The question addressed is which of 15 crystals that contain tin has a maximum zone-centre phonon frequency without LO shift of 333 cm⁻¹, within 30 cm⁻¹. The maximum zone-centre phonon frequency without LO shift is calculated one candidate at a time with PBE in the unnamed code.

The bulk modulus of each candidate, as known from earlier calculations, is listed in the following table.

| candidate | structure | bulk modulus (GPa) |
|---|---|---|
| Si5Sn2C | Cm | 79.42 |
| Ni2AgSn | Heusler | 134.44 |
| Mg2SnO4 | spinel | 139.91 |
| HfTiNi2Sn2 | Pmn2_1 | 125.05 |
| Si4Ge5Sn | I-4m2 | 66.69 |
| Si3SnO8 | Immm | 232.37 |
| Zn2SiSnO6 | R3 | 123.06 |
| Ni2AuSn | P4/mmm | 146.84 |
| CuAu5Sn6 | P-3m1 | 75.24 |
| Cu3PtSn4 | P2/m | 86.54 |
| Ba2ZrSnO6 | P4/mmm | 142.79 |
| HfSi2SnO8 | Cmmm | 228.60 |
| Sn2SeS | R-3m | 50.97 |
| SrCaSn2O6 | Pmm2 | 125.06 |
| SnPb6Se7 | I4/mmm | 46.90 |

Earlier results for crystals that contain tin show that those with a higher bulk modulus mostly have a higher maximum zone-centre phonon frequency without LO shift. This trend is used to guide the choice of candidates. A first calculation was made for Si5Sn2C, giving 546 cm⁻¹. Since the result was too high, SnPb6Se7 was chosen next for its lower bulk modulus of 46.90 GPa. A value of 143 cm⁻¹ was obtained. A straight line through the last two results puts the target at a bulk modulus of about 62.23 GPa. Of the remaining candidates, Si4Ge5Sn comes nearest (66.69 GPa), and it gave 385 cm⁻¹. From a straight line through the last two points, the target is expected at a bulk modulus of about 62.44 GPa. The run was made for Sn2SeS, whose bulk modulus of 50.97 GPa is closest, giving 175 cm⁻¹. The search has been concluded without a match. On the basis of the results obtained so far and the rule used to guide the search, the wanted crystal is expected to have a bulk modulus between 50.97 GPa and 66.69 GPa, but none of the untried candidates falls in that range. The closest result, 385 cm⁻¹, was obtained for Si4Ge5Sn.